### The biaxial strain in the (001) plane at which NbReTe2S2 (Pmn2_1) reaches a chosen density

The task was to determine the biaxial strain in the (001) plane that brings the density of NbReTe2S2 (Pmn2_1) to 7.337 g/cm³ within 0.010 g/cm³. I used rev-vdW-DF2 in VASP 6.6.1 for this. Only the settings -1.2, 0, +1.2 and +2.4 % can be run, and no values in between.

A first run at 0 % gave a value of 7.474 g/cm³. With the result too high, I relied on the fact that stretching a crystal usually lowers its density. That points towards +2.4 %, which gave 7.334 g/cm³. With this result the target is met within the tolerance, after two runs.